Screening crystals of space group R3m for a chosen maximum zone-centre phonon frequency without LO shift

Using PET-OMat-S in UPET, we calculate the maximum zone-centre phonon frequency without LO shift of 8 crystals of space group R3m one at a time until we find one that reaches 151.68 cm⁻¹ within 10.00 cm⁻¹.

Each candidate's mean nearest-neighbour distance is already available from earlier calculations, and the table below sets these values out.

```
candidate   mean nearest-neighbour distance (Å)
Zr2WSiO8                                 1.8168
GeSnPb12                                 2.9666
CuSbS2                                   2.3814
Ge2Sn5C3                                 2.3797
Y2Sc2InN5                                2.3394
ZrHfN2                                   2.1224
AlGa2In2P5                               2.4159
MgCdS2                                   2.4936
```

Earlier results for crystals of space group R3m show that those with a larger mean nearest-neighbour distance mostly have a lower maximum zone-centre phonon frequency without LO shift, and this guides our choice among the candidates.

Beginning with ZrHfN2, we find a maximum zone-centre phonon frequency without LO shift of 508.43 cm⁻¹. Since the result is too high, MgCdS2 comes next. Its mean nearest-neighbour distance of 2.4936 Å is larger. The calculation gives 321.56 cm⁻¹. A linear estimate from the last two results places the target near a mean nearest-neighbour distance of 2.8311 Å. Among those left, GeSnPb12 comes closest with 2.9666 Å, and the calculation gives 150.85 cm⁻¹. Since this is within the tolerance of the target, this crystal is the one we were looking for.